The target is a lattice parameter c of 11.044 Å ± 0.006 Å for RuMoN2 (P3m1). The required pressure is found from PBEsol runs in the unnamed plane-wave code. The accessible settings are restricted to 0, 5, 10, 15 and 20 GPa.

Starting at 15 GPa gives 11.070 Å.

The current value is too high, and pressure usually shortens the lattice parameters. The search therefore moves to 20 GPa, with 11.047 Å. This meets the target of 11.044 Å within tolerance, ending the search after two runs.